This brief seeks the pressure that brings the density of ZrAl3 (I4/mmm) to 4.50 g/cm³ within 0.02 g/cm³, using r2SCAN in VASP 6.6.1. The available settings are limited to 0, 5, 10 and 15 GPa.

A first run at 5 GPa yields 4.33 g/cm³. Current value: too low. As pressure raises the density, the search turns to 15 GPa, which returns 4.64 g/cm³. By a linear estimate the target lies at about 10.5 GPa. The nearest setting is 10 GPa, and it returns 4.49 g/cm³. That is close enough to 4.50 g/cm³, and the search finishes here.